**Controlling the linear thermal expansion coefficient at 300 K of NbAlRu2 (Heusler) through the pressure**

Which pressure brings the linear thermal expansion coefficient at 300 K of NbAlRu2 (Heusler) to 5.50 ×10⁻⁶/K, within 0.05 ×10⁻⁶/K, was established by successive PET-OMAD-S calculations with UPET 0.3.1. Only the settings 0, 3, 6, 9 and 12 GPa can be examined, as the runs are restricted to these values.

Starting at 12 GPa, the calculation gives 5.36 ×10⁻⁶/K. With the first run placed at one end of the range of settings and its result too low, the remaining candidates all lay on one side, and the following run, at 6 GPa, gave 5.87 ×10⁻⁶/K. A straight line through the last two results reaches the target at about 10.4 GPa. The nearest available setting is 9 GPa, which gives 5.61 ×10⁻⁶/K. No available setting meets the target of 5.50 ×10⁻⁶/K within the tolerance. It falls between the results of the adjacent settings 9 GPa and 12 GPa, of which 9 GPa comes closest with 5.61 ×10⁻⁶/K. Linear interpolation between them places the target at roughly 10.3 GPa.